Control of electron affinity in InN (zinc blende) by thickness of a film with (110) faces

For InN (zinc blende), the thickness of a film with (110) faces is varied until the calculated electron affinity equals 4.99 eV within 0.03 eV. All runs use LDA in VASP. The geometries were taken from an earlier relaxation with PBEsol. Only the following settings can be evaluated: 3.5, 7.1, 10.6 and 14.1 Å.

The first run, at 3.5 Å, gives 4.64 eV. The first run used the setting at one end of the available range, and its result was too low. Only settings on one side therefore remain, and the next run uses 10.6 Å. It gives 5.13 eV. The target lies between the results at 3.5 Å and 10.6 Å, so the next run is made at 7.1 Å, between the two. It gives 4.99 eV. This is within the tolerance of the target, and the search ends.